Calculations with PBE+D3(BJ) in GPAW 26.7.0 are used to answer one question: at which pressure does Mo2TeSe2S (P3m1) reach a density of 7.30 g/cm³, within 0.04 g/cm³? Not every setting can be computed. The runs are limited to 0, 2, 4, 6 and 8 GPa.

We start at 0 GPa. The result is 7.04 g/cm³. Here the result is too low. Since pressure raises the density, we can tell where to look rather than guess. The next run uses 4 GPa, and it yields 7.49 g/cm³.

Following the straight line through the last two runs leads to about 2.3 GPa. So the next run is at 2 GPa, which yields 7.29 g/cm³. This meets the target of 7.30 g/cm³ within the tolerance. The search took three runs.